The task is to find the biaxial strain in the (001) plane that gives CdAgPO4 (Cmcm) a volume per atom of 12.884 Å³ within 0.009 Å³. Each run is a PBE calculation in SIESTA 5.4.2. Only -1.5, -1, -0.5 and 0 % are available as settings for the runs.

At 0 %, the first calculation gives 12.997 Å³. So far the value is too high. The next setting follows from the fact that stretching a crystal usually gives it more volume, which points to −0.5 %. Its result is 12.935 Å³.

A linear estimate from the last two points puts the target near −0.91 %. The closest setting that can be run is −1 %, and it gives 12.880 Å³. This is close enough to 12.884 Å³, and the search ends after three runs.